## Which of the crystals that contain tin comes closest to a target mean nearest-neighbour distance?

Calculations with LDA+U in SIESTA, one candidate at a time, are used to find which of 9 crystals that contain tin has a mean nearest-neighbour distance of 2.1581 Å, within 0.0100 Å. The following table gives the known mean atomic mass of each candidate.

| candidate | mean atomic mass (u) |
|---|---|
| SnSiO4 (P6_3mc) | 35 |
| Sr2HfSnO6 (I4/m) | 57 |
| Sr4TiSnO8 (C2/m) | 46 |
| Ba2TiSnO6 (Fm-3m) | 54 |
| SiGeSn2O8 (Cmm2) | 39 |
| MnSnO4 (Cmmm) | 40 |
| Sr2TiSnO6 (I4/m) | 44 |
| SnO2 (Pbcn) | 50 |
| Sr2ZrSnO6 (I4/m) | 48 |

We can be guided by a trend seen before in crystals that contain tin: those with a higher mean atomic mass mostly have a larger mean nearest-neighbour distance.

A calculation for SiGeSn2O8 comes first and yields 1.8676 Å.

Too low. We therefore choose SnO2, whose mean atomic mass is higher (50 u), and find 2.0396 Å.

The value falls short, which points to a crystal with a higher mean atomic mass. For Ba2TiSnO6 (mean atomic mass 54 u) the calculation yields 2.1537 Å.

Since this crystal meets the target, the search is finished after three runs.